Looking for a crystal with a chosen formation energy among crystals of space group Cm

The question here was which of the 10 crystals of space group Cm reaches a formation energy of -1.04 eV/atom to within 0.04 eV/atom. I used PBEsol in VASP 6.6.1 and calculated the candidates one after the other.

For each candidate, the volume per atom is known from earlier calculations, as shown in the following table.

| candidate | volume per atom (Å³) |
|---|---|
| Ga3In2SbAs4 | 25.957 |
| GeSnBi2Te5 | 32.442 |
| AlGa4P2N3 | 14.318 |
| Al3InN4 | 11.633 |
| HfTi2NbO8 | 12.952 |
| Ga4Te2SeS3 | 25.860 |
| Si3Sn2 | 25.311 |
| Al3GaIn2N6 | 12.166 |
| Al5Sb2P3 | 23.619 |
| TaW3Si6Ge2 | 13.998 |

My choice was guided by a trend in earlier results for crystals of space group Cm: those with a larger volume per atom mostly also have a higher formation energy. My first calculation was for AlGa4P2N3, with a result of -0.45 eV/atom. The value was too high. I therefore picked Al3InN4, with a smaller volume per atom of 11.633 Å³, and got -1.07 eV/atom. I took this crystal as the answer, having made two runs.